The question is which of 11 crystals of four elements has a band gap of 0.42 eV to within 0.06 eV. The band gap is obtained candidate by candidate from PBE calculations in GPAW 26.7.0. The crystal structures had been relaxed beforehand with a different method, PBEsol.

For each candidate, the mean atomic mass is known in advance, as the following table shows.

| candidate | mean atomic mass (u) |
|---|---|
| AlGa7As6N2 (R3) | 62.0 |
| AlB2Sb2As (P3m1) | 61.2 |
| GeSnTeS (R3m) | 87.8 |
| ScFeSb2O6 (R3m) | 44.0 |
| BaSnP2O8 (C2/m) | 37.2 |
| Co2Ni4PdPt (Pmmm) | 81.8 |
| K2TiBr2Cl4 (Imm2) | 47.5 |
| Al2In2BAs5 (Cm) | 66.9 |
| Ni4CuAgSn2 (P4/mmm) | 80.5 |
| CdHgTeSe (P3m1) | 129.9 |
| Al2Cd3HgPd2 (Pm) | 100.6 |

For crystals of four elements, earlier results indicate that the mean atomic mass and the band gap mostly move in opposite directions, with a higher mean atomic mass going with a smaller band gap. We let this guide the search.

We start with Al2Cd3HgPd2 and obtain a band gap of 0.00 eV.

As this falls short, the next choice is GeSnTeS, whose mean atomic mass of 87.8 u is lower, and its result is 0.19 eV.

Drawing a straight line through the last two results, we expect the target near a mean atomic mass of 72.3 u. The closest remaining candidate is Al2In2BAs5 (66.9 u), which yields 0.41 eV.

This is the crystal we were looking for, so the search ends here after three runs.